### Which of the crystals that contain carbon has the required band gap

The problem is to find which of 10 crystals that contain carbon has a band gap of 4.9 eV, within 0.2 eV. The band gap is calculated with mBJ in VASP 6.6.1, for one candidate at a time. The structures on which these results rest had been relaxed with PBEsol beforehand.

We have at our disposal the mean atomic mass of each candidate, listed in the table below.

```
candidate        mean atomic mass (u)
SiSnC2 (P-4m2)                     43
Hf2CO6 (C2)                        52
GeSnC2 (P-4m2)                     54
CO2 (P4_12_12)                     15
MgCN2 (R-3m)                       16
Ti2CO6 (C2)                        23
TiSi4C5 (R3m)                      22
SiCO4 (Cmmm)                       17
Li2CO3 (C2/c)                      12
Si14GeC (P-42m)                    30
```

Since earlier results for crystals that contain carbon show that a higher mean atomic mass mostly accompanies a smaller band gap, we let the mean atomic mass guide the choice.

For CO2, the first candidate, the band gap is found to be 8.9 eV. This is too high, so a crystal with a higher mean atomic mass is taken next: SiSnC2, with a mean atomic mass of 43 u. It gives 1.9 eV. From a linear estimate based on the last two results, the target should lie at a mean atomic mass of about 31 u. The nearest candidate left is Si14GeC (30 u), which gives 0.8 eV. The rule of thumb fails for Si14GeC, whose result lies further from the target. Other factors besides the mean atomic mass must play a part. We continue the search. Since the value is too low, the next candidate should have a lower mean atomic mass. We choose MgCN2 (16 u), which gives 5.0 eV. The calculation for MgCN2 gives 5.0 eV, within the tolerance of the target, and the search is complete after four runs.